This search goes through 11 crystals of four elements to find one with a maximum zone-centre phonon frequency without LO shift of 185 cm⁻¹ within 20 cm⁻¹. Candidates are calculated one by one using PET-OMat-S in UPET. The following table gives the known mean atomic mass for each candidate.

```
candidate    structure  mean atomic mass (u)
Ca2AgAuP2        P-6m2                    74
V4AlPd2Bi           Cm                    82
Li2VCo3O8          R3m                    26
Cu6Te2SeS3        P3m1                    68
CrCo2ReP2       Pmn2_1                    70
Y3Sc2GaN6         P2/m                    43
Mn6Co2CN        P4/mmm                    47
LiFeC2O6           R32                    18
ZrMo2CN2          Imm2                    54
ZnCd2Hg2Se5       Imm2                   109
KScTeS             R3m                    61
```

We can use a trend from earlier results here. For crystals of four elements, those with a higher mean atomic mass mostly have a lower maximum zone-centre phonon frequency without LO shift.

The search begins with Cu6Te2SeS3. Its maximum zone-centre phonon frequency without LO shift is 327 cm⁻¹. That is too high, so we move to a crystal with a higher mean atomic mass: V4AlPd2Bi, at 82 u. It gives 302 cm⁻¹. Too high. We pick ZnCd2Hg2Se5, whose mean atomic mass is higher at 109 u, and obtain 193 cm⁻¹. This is the one we were looking for, found after three runs.